Determination of the share of C replaced by Ge that yields a prescribed bulk modulus in C (diamond)

The aim is a bulk modulus of 457.1 GPa for C (diamond), with a tolerance of 20.0 GPa. The required share of C replaced by Ge is located by a series of PBEsol calculations in GPAW. The settings considered here are restricted to 0, 25, 62.5, 75 and 100 %.

At 62.5 %, a value of 137.1 GPa is obtained. As the value lies below the target and one run alone does not indicate the trend, 75 % is tried next, giving 103.9 GPa. Since the value departed from the target, the direction is reversed and 25 % is examined, giving 271.7 GPa. Since the target was approached but not reached, the setting is moved further, to 0 %, resulting in 454.1 GPa. With this value, the target of 457.1 GPa is met within the tolerance, so the search was ended after four runs.